NaScHf2O6 (I-42m) and the pressure needed for a target lattice parameter a

We look for the pressure that brings the lattice parameter a of NaScHf2O6 (I-42m) to 5.50 Å, within 0.01 Å, using PBE calculations in GPAW. Each candidate setting must come from this list: 0, 4, 8 and 16 GPa.

The search opens at 0 GPa with a result of 5.54 Å. The value so far is too high. Since pressure usually shortens the lattice parameters, the next run moves to 8 GPa, which gives 5.44 Å. A linear estimate places the target around 3.2 GPa. We take the nearest setting, 4 GPa, and obtain 5.49 Å. This one is within the tolerance, and the search finishes.